## Finding a target band gap among crystals of space group Cm that contain phosphorus

We search among 10 crystals of space group Cm that contain phosphorus for one with a band gap of 0.57 eV. A difference of 0.06 eV is allowed. Each candidate is calculated in turn with PBE+D3(BJ) in GPAW 26.7.0. The atomic positions and cells had been relaxed with PBE before these runs. We start from the mean atomic mass, which is known for all candidates:

```json
[
  {"candidate": "Ga5Sb2As2P", "mean atomic mass (u)": 77.3},
  {"candidate": "Al3Ga2InP6", "mean atomic mass (u)": 43.4},
  {"candidate": "Ga3SbAsP", "mean atomic mass (u)": 72.8},
  {"candidate": "Al3GaAs3P", "mean atomic mass (u)": 50.8},
  {"candidate": "GaIn2AsP2", "mean atomic mass (u)": 72.7},
  {"candidate": "Ga2In3As2P3", "mean atomic mass (u)": 72.7},
  {"candidate": "Al5In3P4N4", "mean atomic mass (u)": 41.2},
  {"candidate": "AlGa3AsP3", "mean atomic mass (u)": 50.5},
  {"candidate": "In8SbP7", "mean atomic mass (u)": 78.6},
  {"candidate": "Ga8SbP7", "mean atomic mass (u)": 56.0}
]
```

We choose the next candidate with a rule from earlier results. For crystals of space group Cm that contain phosphorus, the band gap is mostly smaller when the mean atomic mass is higher.

We start with Al3Ga2InP6. The result is 1.56 eV. This lies above the target. So we move to a higher mean atomic mass. GaIn2AsP2 has 72.7 u and gives 0.00 eV. This is too low. So we pick a crystal with a lower mean atomic mass: Ga8SbP7, with 56.0 u. It gives 0.46 eV. The straight line through the last two results reaches the target at a mean atomic mass of about 52.0 u, and Al3GaAs3P (50.8 u) is closest among those left. It gives 1.42 eV. No crystal was found. The wanted mean atomic mass lies between 50.8 u and 56.0 u, judging by the results and the rule that guided the search. The untried candidates all fall outside this range. The closest was Ga8SbP7, with 0.46 eV.